**Finding the biaxial strain in the (0001) plane at which MgZn3S4 (P3m1) reaches a set minimum direct gap**

For MgZn3S4 (P3m1), find the biaxial strain in the (0001) plane at which the minimum direct gap comes to 2.217 eV within 0.007 eV. Each run is a calculation with PBE in SIESTA. Only the following settings are available: -0.75, 0, +0.75 and +1.5 %.

Run one is made at 0 % and gives 2.337 eV.

That is too high, and one run alone does not show which way to go, so a second run is made at +0.75 %. It gives 2.308 eV.

Not far enough yet, so the search continues past the last setting to +1.5 %, with 2.221 eV.

Here the result meets the target of 2.217 eV within the tolerance, and the search is finished.